This section records a search among 9 crystals that contain hydrogen for one with a minimum direct gap of 7.210 eV, within 0.080 eV. Each candidate was calculated in turn with G0W0@r2SCAN in VASP. The crystal structures come from an earlier relaxation with PBEsol.

The known mean atomic mass of the candidates is as follows.

```
candidate	structure	mean atomic mass (u)
NaHS	Pmc2_1	18.69
Na2InH4ClO4	P4/nmm	22.02
KHS	Pmc2_1	24.06
AgHS	Pmc2_1	46.98
Na2BH4ClO4	P4/nmm	13.36
LiHS	Pmc2_1	13.34
Na2ScH4ClO4	P4/nmm	16.20
Na2GaH4ClO4	P4/nmm	18.27
Na2AlH4ClO4	P4/nmm	14.70
```

For crystals that contain hydrogen, earlier results indicate that a higher mean atomic mass mostly goes with a smaller value of minimum direct gap, and I chose the candidates with this in mind.

The first candidate is Na2InH4ClO4, and its minimum direct gap comes out as 6.320 eV.

Too low, so I looked for a lower mean atomic mass and took Na2ScH4ClO4 (16.20 u). The result is 7.188 eV.

This crystal meets the target of 7.210 eV, and I ended the search here.